We ask at which biaxial strain in the (0001) plane the band gap of Ga4Se3S (R3m) reaches 1.389 eV, within 0.030 eV. We answer this with r2SCAN calculations in VASP. All structures had been relaxed with PBE+D3(BJ) before these calculations. Calculations are available only at -1.6, -0.8, 0, +0.8 and +1.6 %.

Our first run uses -1.6 % and returns 1.573 eV. The first run used a setting at one end of the range and gave a value that is too high. Only settings on one side remain. The next run therefore uses -0.8 %, which gives 1.503 eV.

A linear estimate from the last two runs points to about +0.50 %. We run the closest available setting, +0.8 %. This yields 1.189 eV. The last two runs define a straight line. This line meets the target at about -0.22 %. We use 0 %, the nearest available setting, and obtain 1.378 eV. With this result inside the tolerance, the search stops.